The aim here is to find the biaxial strain in the (0001) plane that gives SiO2 (P3_221) a volume per atom of 12.631 Å³, within 0.040 Å³. I ran the calculations with revPBE in SIESTA. Runs can be done at -3, -2, -1 and 0 % and at no other setting.

The first run, at 0 %, gave 13.357 Å³. At this point the result was too high. It is known that stretching a crystal usually gives it more volume, and that told me which side to search on. The next setting was −2 %, with a result of 12.868 Å³. A linear estimate from the last two runs points to about −3.0 %. I used −3 %, the closest available setting, and it gave 12.636 Å³. Since this lies within the tolerance, no further runs were needed. The search took three runs in total.